**Searching crystals that contain selenium for a given effective electron mass**

The question is which of 9 crystals that contain selenium has an effective electron mass of 0.27 mₑ, within 0.03 mₑ. The effective electron mass is calculated for one candidate at a time with vdW-DF-cx in SIESTA. Here is the band gap for each candidate, taken from earlier calculations:

```
candidate,band gap (eV)
Mg5SeS4 (R3m),2.85
GaAsP2Se6 (R3),0.44
WSeS (P-6m2),0.85
LiNbSe2O7 (Cmcm),2.31
Cd2TeSe (Cm),0.58
Ge4Se3S (Pm),0.66
Zn3Cd3Te2Se2S2 (Pm),0.64
MgZnSe2 (R-3m),0.59
H2SeO3 (P1),3.77
```

In crystals that contain selenium, the band gap and effective electron mass have tended to move together in earlier results: a larger band gap mostly means a larger effective electron mass. That guides the search. I started with LiNbSe2O7, whose effective electron mass comes out as 0.88 mₑ. This is too high. Going to a smaller band gap leads to GaAsP2Se6, at 0.44 eV, which gives 0.25 mₑ. So this is the one, and the search ends after two runs.